At which share of S replaced by Se does InS (Pnnm) have a lattice parameter b of 10.7233 Å, within 0.0200 Å? To find out, we run PBEsol calculations in VASP 6.6.1 at several settings. Here the available settings are 0, 12.5, 50, 75 and 100 %, and results exist for no others.

We begin at 0 % and obtain 10.6831 Å. We started at one end of the available settings, and the value there is too low. Only the settings on the opposite side can help, so the next run uses 50 % and yields 10.8519 Å. Taking the last two runs as points on a straight line puts the target at roughly 12 %. Running at 12.5 %, as near to that as the settings allow, gives 10.7245 Å. At 12.5 % we obtain 10.7245 Å, close enough to 10.7233 Å, so the search is complete after three runs.